To find a formation energy of −0.35 eV/atom, within 0.02 eV/atom, among 10 crystals of space group P2_13, we evaluate the candidates one at a time with PET-OMAD-S in UPET 0.3.1. The table below collects the mean nearest-neighbour distance of every candidate, taken from earlier calculations.

| candidate | mean nearest-neighbour distance (Å) |
|---|---|
| AlPt | 2.59 |
| Ga2AsP | 2.38 |
| GaPt | 2.59 |
| RhGe | 2.45 |
| ReSi | 2.39 |
| PdSbS | 2.51 |
| Na3PSe3 | 2.58 |
| In2AsP | 2.57 |
| Na3AsSe3 | 2.66 |
| Al2AsP | 2.37 |

Earlier results indicate that, within crystals of space group P2_13, the formation energy is mostly lower where the mean nearest-neighbour distance is larger. This trend guides the selection.

A calculation for Na3AsSe3, the first candidate, yields −0.78 eV/atom. That is too low, so the next candidate has a smaller mean nearest-neighbour distance: PdSbS, at 2.51 Å. It gives −0.46 eV/atom. The linear estimate from the two latest results points to a mean nearest-neighbour distance near 2.46 Å. The closest remaining candidate is RhGe, at 2.45 Å, which yields −0.57 eV/atom. For RhGe, the value moves the wrong way despite its mean nearest-neighbour distance, which shows the limits of the rule of thumb. The search continues. Since the value is too low, the search moves to Al2AsP, whose mean nearest-neighbour distance is smaller at 2.37 Å. Its result is −0.37 eV/atom. The search therefore ends with this crystal, after four runs.